## Which of the films with (010) faces has the wanted ionisation energy

There are 11 films with (010) faces to choose from. The aim is an ionisation energy of 5.387 eV, within 0.050 eV. Candidates are calculated one after the other with r2SCAN in VASP.

Earlier calculations give the mean nearest-neighbour distance of each candidate. The table lists them.

| candidate | crystal structure | film | mean nearest-neighbour distance (Å) |
|---|---|---|---|
| AlGa2As3(010) | Cmc2_1 | 6.9 Å | 2.40 |
| CaAl2O4(010) | P2_1/m | 9.4 Å | 1.93 |
| Ga2InSb3(010) | Imm2 | 6.7 Å | 2.69 |
| Sc3AlN4(010) | C2/m | 6.2 Å | 1.98 |
| Li5AlO4(010) | Pmmn | 9.6 Å | 1.82 |
| Ga2In2SbAs3(010) | Cm | 6.3 Å | 2.53 |
| SiGeO4(010) | Pc | 7.1 Å | 1.62 |
| Ba2TaBiO6(010) | C2/m | 9.1 Å | 2.14 |
| GeSnTe2(010) | Cm | 12.9 Å | 2.83 |
| CaC2(010) | C2/c | 8.2 Å | 1.67 |
| TlBS3(010) | P2_1/c | 11.8 Å | 2.16 |

Earlier results for films with (010) faces help here. In them, mean nearest-neighbour distance and ionisation energy mostly move in opposite directions. The choice of candidate follows from this.

The search begins with Ga2InSb3(010), which gives 4.787 eV.

This is below the target. A smaller mean nearest-neighbour distance should help. Ga2In2SbAs3(010) has a mean nearest-neighbour distance of 2.53 Å, and its result is 5.095 eV.

Drawing a straight line through the two latest results gives a mean nearest-neighbour distance of about 2.38 Å. The nearest candidate left is AlGa2As3(010), with a mean nearest-neighbour distance of 2.40 Å. Its result is 5.362 eV.

This crystal meets the target within the tolerance. No further candidates are needed.